# Target maximum zone-centre phonon frequency without LO shift in crystals of four elements

The search looks among 11 crystals of four elements for one with a maximum zone-centre phonon frequency without LO shift of 487.88 cm⁻¹ ± 20.00 cm⁻¹. Candidates are calculated one by one with MACE-MPA-0 in MACE.

Earlier calculations give the volume per atom of each candidate, listed below.

| candidate | structure | volume per atom (Å³) |
|---|---|---|
| AlGaPN | R3m | 15.9 |
| Hf2CoIr3Si4 | C222 | 15.0 |
| Y6ZnInC2 | P4/mmm | 23.4 |
| CdSnTeSe | R3m | 28.4 |
| Mg2ZrTiO6 | Fm-3m | 12.7 |
| PrTiSO2 | P4/mmm | 15.1 |
| Sn2Pb2Te3Se | P4/mmm | 33.0 |
| VWMoC | P3m1 | 13.2 |
| Al2B2PN3 | Pm | 10.0 |
| TaCrWN3 | P-6 | 10.2 |
| La2HfTe2N2 | P-6m2 | 23.3 |

For crystals of four elements, earlier results indicate that the maximum zone-centre phonon frequency without LO shift is mostly lower where the volume per atom is larger. The choice of candidates follows this trend.

First, Sn2Pb2Te3Se is calculated. Its maximum zone-centre phonon frequency without LO shift is 136.75 cm⁻¹. Below target, so the search moves to Y6ZnInC2, with a smaller volume per atom (23.4 Å³), and obtains 442.38 cm⁻¹. The last two results, on a straight line, place the target near a volume per atom of 22.0 Å³. We take La2HfTe2N2, the closest of the rest at 23.3 Å³, and obtain 479.22 cm⁻¹. This value matches the target of 487.88 cm⁻¹ within the tolerance, so the search ends with this crystal.